Al2SbP (R3m): density as a function of biaxial strain in the (0001) plane

Which biaxial strain in the (0001) plane gives Al2SbP (R3m) a density of 3.27 g/cm³? The tolerance is 0.01 g/cm³. Runs with PET-OMat-S in UPET settle this. Only the settings -1.2, 0, +1.2 and +2.4 % are available for runs.

Starting at -1.2 % gives a value of 3.45 g/cm³. It is known that stretching a crystal usually lowers its density. The value reached so far is too high. The next run therefore uses 0 %. Its result is 3.39 g/cm³. By a linear estimate, the target lies near +2.4 %. The next run uses +2.4 %, which is nearest. It gives 3.27 g/cm³. The tolerance is met. The search is complete after three runs.

All runs described above appear in the following table. They are given in the order of execution.

| strain (%) | density (g/cm³) |
|---|---|
| -1.2 | 3.45 |
| 0 | 3.39 |
| 2.4 | 3.27 |